For MgHgS2 (P-4m2), the pressure giving a lattice parameter c of 5.54 Å within 0.01 Å is located with r2SCAN calculations in VASP. Runs exist for 0, 1, 2 and 4 GPa and for no other setting.

Starting at 0 GPa, the result is 5.71 Å.

The current value is too high, and pressure usually shortens the lattice parameters. Accordingly, 2 GPa is tried next and yields 5.62 Å.

From a straight line through the last two results, the target lies at about 3.8 GPa. We run at 4 GPa, the nearest setting available, and obtain 5.54 Å.

The target of 5.54 Å is thus met within tolerance, after three runs.